Which biaxial strain in the (001) plane gives Na2Ni2CS (P4mm) an in-plane stress of 1.101 GPa, allowing 0.200 GPa? The answer comes from calculations with PBEsol, run in VASP 6.6.1. Runs can only be done at -2, -1, +1 and +2 %. Nothing in between is available.

A first run at −2 % gives a value of −2.527 GPa. We know that more stretching needs more tensile stress. With the value so far too low, the next setting to try is +1 %. It gives 1.159 GPa.

The search ends at +1 %, where the value of 1.159 GPa meets the target of 1.101 GPa. For exactly 1.101 GPa, interpolation between the runs suggests about +0.95 %.